### Search among crystals of two elements for a crystal with a given effective hole mass

Aim: a crystal among 14 crystals of two elements with an effective hole mass of 0.43 mₑ, within 0.09 mₑ. Method: GLLB-SC in GPAW 26.7.0, one candidate at a time. The geometries had been relaxed with PBEsol before I ran these calculations.

Before starting, I collect the known minimum direct gap of each candidate from earlier calculations in a table.

```
candidate     structure  minimum direct gap (eV)
Si3N4            P6_3/m                    7.341
CdS              P6_3mc                    2.395
CaH2               Pnma                    6.598
Li2O       antifluorite                    9.188
BAs         zinc blende                    3.863
CO2               I-42d                   12.088
Ta2O5              Cmmm                    5.014
GeC                R-3m                    2.044
Rb2S3            Cmc2_1                    2.878
BeS            wurtzite                    7.045
GeC         zinc blende                    4.113
GaP            wurtzite                    2.272
ZnTe        zinc blende                    2.102
Cs3Sb             Fm-3m                    2.914
```

Among crystals of two elements, a larger minimum direct gap has mostly gone with a larger effective hole mass in earlier results. I let this guide my choice.

1. Run 1: Rb2S3, with an effective hole mass of 3.56 mₑ.
2. Too high. The next candidate has a smaller minimum direct gap: GeC (R-3m) (2.044 eV). The result is 0.31 mₑ.
3. Linear estimate from the last two results: the target at a minimum direct gap near 2.075 eV. The closest remaining candidate is ZnTe, with 2.102 eV, and it yields 0.21 mₑ.
4. The result for ZnTe went against the expected direction, so the minimum direct gap is not all that matters. I carry on with the search. Since the result falls short of the target, I choose CdS, with a larger minimum direct gap of 2.395 eV. It yields 0.41 mₑ.

This is the crystal sought. The search is complete.